The question is which biaxial strain in the (001) plane gives CoNiSi4 (C2/m) a density of 5.16 g/cm³, to within 0.01 g/cm³. I answered it with PBEsol calculations in VASP 6.6.1. Runs are only available at -2.4, -1.6, -0.8 and 0 %.

First run at -1.6 %, result 5.12 g/cm³.

Since stretching a crystal usually lowers its density and the value so far is too low, -2.4 % is the next setting to try. It gives 5.16 g/cm³. That is close enough, so the search stops after two runs.